**Crystals of space group P3m1: selection by band gap**

For 12 crystals of space group P3m1, the question is which one reaches a band gap of 6.8 eV within 0.2 eV. One candidate after another is calculated with G0W0@HSE06, using VASP 6.6.1. Structural relaxation preceded the calculations and was carried out with HSE06.

For all candidates, the mean atomic mass is known already, as listed here.

```
candidate  mean atomic mass (u)
AgGaS2                    60.43
SiC                       20.05
InAlN2                    42.45
SrGaSiH                   46.61
AlGa2N3                   34.74
TiSi3O8                   21.68
AlInP2                    50.94
InAlSb2                   96.33
YBiO3                     69.18
B2SbAs                    54.58
AlInAs2                   72.91
Ti3SiO8                   24.97
```

Among crystals of space group P3m1, a higher mean atomic mass has mostly gone with a smaller band gap in earlier results. The choice of candidate follows this.

First in line is TiSi3O8. Its calculated band gap is 7.9 eV.

This is too high, so a crystal with a higher mean atomic mass comes next: AlGa2N3, whose mean atomic mass is 34.74 u. It gives 4.4 eV.

A linear estimate puts the target at a mean atomic mass of about 25.78 u. Of the remaining crystals, Ti3SiO8 is nearest, at 24.97 u, and it yields 6.7 eV.

That crystal meets the target of 6.8 eV, and the search stops here.